**Screening crystals of space group I-42d for a target elastic constant C13**

Which of 13 crystals of space group I-42d has an elastic constant C13 of 132.0 GPa, within 1.0 GPa? We calculate the elastic constant C13 for one candidate at a time with r2SCAN in the unnamed plane-wave code.

Earlier calculations give the mean nearest-neighbour distance of each candidate, as listed below.

| candidate | mean nearest-neighbour distance (Å) |
|---|---|
| AgInTe2 | 2.803 |
| GaAgTe2 | 2.679 |
| AlCuSe2 | 2.408 |
| ZnSnP2 | 2.415 |
| MgSiAs2 | 2.424 |
| ZnGeP2 | 2.340 |
| ZnGeAs2 | 2.445 |
| InAlSb2 | 2.716 |
| CdSnAs2 | 2.634 |
| ZnSiP2 | 2.282 |
| CdGeAs2 | 2.496 |
| InCuSe2 | 2.472 |
| CO2 | 1.391 |

The search draws on earlier results for crystals of space group I-42d, which show that a larger mean nearest-neighbour distance mostly comes with a lower elastic constant C13.

The search begins with ZnSiP2. Its elastic constant C13 comes out at 67.9 GPa. This is too low, so the next candidate has a smaller mean nearest-neighbour distance: CO2, at 1.391 Å. It gives 132.5 GPa. This crystal is the one the search looks for, so the search ends here.